### Finding the thickness of a film with (110) faces that gives CaF2 (fluorite) a chosen electron affinity

At what thickness of a film with (110) faces does the electron affinity of CaF2 (fluorite) come to 0.586 eV, give or take 0.001 eV? This search answers the question with r2SCAN+rVV10 calculations run in the unnamed code. Runs are available at 3.8, 9.4, 15.1 and 20.7 Å and at no other settings.

We begin at 9.4 Å and obtain 0.606 eV. Since the result is above the target and one run gives no direction, we add a run at 15.1 Å, which yields 0.589 eV. Since the last step helped but did not go far enough, we move on in the same direction to 20.7 Å. The result is 0.586 eV. That is within the tolerance, and the search stops here, after three runs in total.